# On finding a specified band gap among crystals that contain gallium

The question is which of 10 crystals that contain gallium has a band gap of 6.0 eV, within 0.1 eV. The band gap is calculated for one candidate at a time with r2SCANh in the unnamed plane-wave code. Structural relaxation preceded the calculations and was carried out with PBE. The mean atomic mass of each candidate is already known and is listed in the following table.

<table>
<tr><th>candidate</th><th>mean atomic mass (u)</th></tr>
<tr><td>Sc2Al4GaInO12 (P-1)</td><td>28.72</td></tr>
<tr><td>GaAlAs2 (Cm)</td><td>61.64</td></tr>
<tr><td>GaInAs2 (R3m)</td><td>83.60</td></tr>
<tr><td>GaPO4 (P3_121)</td><td>27.45</td></tr>
<tr><td>YSc3GaN5 (R3m)</td><td>36.35</td></tr>
<tr><td>GaAlP2 (Cm)</td><td>39.66</td></tr>
<tr><td>AlGaAsP (Cm)</td><td>50.65</td></tr>
<tr><td>Al2Ga4As3P3 (Cm)</td><td>54.21</td></tr>
<tr><td>ScGaIn2O6 (R3)</td><td>44.03</td></tr>
<tr><td>ScGaN2 (R-3m)</td><td>35.67</td></tr>
</table>

For crystals that contain gallium, previous calculations indicate that the band gap is mostly smaller where the mean atomic mass is higher. The candidates are selected on this basis.

The first candidate is GaAlAs2, whose band gap comes out as 1.7 eV. Too low a result calls for a lower mean atomic mass. The candidate GaPO4, at 27.45 u, gives 6.0 eV. With this result the search among the crystals is complete, after two runs.